## Finding the share of Sr replaced by Ba that gives SrO (rock salt) the wanted longitudinal speed of sound

The question here is what share of Sr replaced by Ba brings the longitudinal speed of sound of SrO (rock salt) to 4.8 km/s, to within 0.1 km/s. Calculations with PBEsol in VASP answer it. For this check, the available settings are 0, 25, 50, 75 and 100 %, so the answer has to come from one of those.

First run at 0 %: 5.8 km/s.

First run: an extreme setting, and the value is too high. There is nothing further out in that direction, so the search moves the other way. 50 % gives 5.1 km/s.

Drawing a straight line through the last two results puts the target near 71 %. I ran the nearest setting, 75 %, and got 4.8 km/s.

That meets the target of 4.8 km/s within the tolerance. The search is finished.

A summary of each run follows, listed in the order it was done.

| share replaced (%) | longitudinal speed of sound (km/s) |
|---|---|
| 0 | 5.8 |
| 50 | 5.1 |
| 75 | 4.8 |